In this example we had 15 crystals that contain nickel and wanted to find one with a formation energy of 0.248 eV/atom, within 0.020 eV/atom. We calculated the formation energy with MACE-MPA-0 in MACE 0.3.16, one candidate at a time.

Before starting, we collected the mean nearest-neighbour distance of every candidate from earlier calculations, as shown in the following table.

```
candidate     structure  mean nearest-neighbour distance (Å)
HfFeCoNi           Pmm2                                2.586
In3CoNi2           Cmmm                                2.634
Ni2Si5           P4/mmm                                2.366
NiIrRu2Ge2        P-4m2                                2.451
Co2NiCu            Imm2                                2.492
VCo2NiSi2        P2_1/m                                2.311
Co2Ni3Cu             Cm                                2.455
Al4Ni3             C2/m                                2.459
NiIrSiGe           Pmm2                                2.435
NiMo2             P-3m1                                2.652
NiPtSi2            P4mm                                2.378
Ni2PdPtSi3Ge         Pm                                2.346
Al8CoNi4Ag         P2/m                                2.435
FeNi4Cu2Pt         P4mm                                2.522
Mn2Ni3Au3         P-4m2                                2.678
```

From earlier results we knew that, for crystals that contain nickel, the formation energy mostly rose with the mean nearest-neighbour distance. So when we needed a higher formation energy, we looked at candidates with a larger mean nearest-neighbour distance. We started with Ni2Si5. Its formation energy was −0.131 eV/atom. Too low. We moved to a crystal with a larger mean nearest-neighbour distance and chose FeNi4Cu2Pt, at 2.522 Å. Its result was −0.036 eV/atom. The last value was too low, so we looked for a larger mean nearest-neighbour distance. With 2.652 Å, NiMo2 fit, and it gave 0.245 eV/atom. This crystal met the target of 0.248 eV/atom within the tolerance, so we stopped.